Calculations with PBEsol in GPAW 26.7.0 are used to identify which of 9 crystals of space group Amm2 has a Fermi velocity of 3.5 ×10⁵ m/s, to within 0.2 ×10⁵ m/s. They are done one candidate at a time.

Earlier calculations give the volume per atom for each candidate, as shown below.

| candidate | volume per atom (Å³) |
|---|---|
| FePdB2 | 9.04 |
| AlInAs2 | 20.47 |
| Ca2SnSb | 28.85 |
| MnWSi2 | 12.95 |
| ZrNbFe2 | 14.71 |
| SnPbSbCl | 29.02 |
| YNbCoAu | 18.23 |
| Ca2GaPb | 28.33 |
| CuPt | 14.18 |

For crystals of space group Amm2, earlier results indicate that a larger volume per atom mostly goes with a higher Fermi velocity, and the choice of candidates is guided by this. The first candidate is MnWSi2, and its Fermi velocity comes out as 2.6 ×10⁵ m/s. This is too low, so a crystal with a larger volume per atom is chosen next: ZrNbFe2, with a volume per atom of 14.71 Å³. It gives 2.4 ×10⁵ m/s. The result for ZrNbFe2 moved away from the target, against the rule of thumb, so the volume per atom is not all that counts. The search continues. Since the value lies below the target, AlInAs2 follows, with its larger volume per atom of 20.47 Å³. It yields 6.5 ×10⁵ m/s. A linear estimate from the last two results suggests a volume per atom of about 16.26 Å³. The closest remaining candidate is YNbCoAu, at 18.23 Å³, which yields 3.4 ×10⁵ m/s. YNbCoAu meets the target with 3.4 ×10⁵ m/s.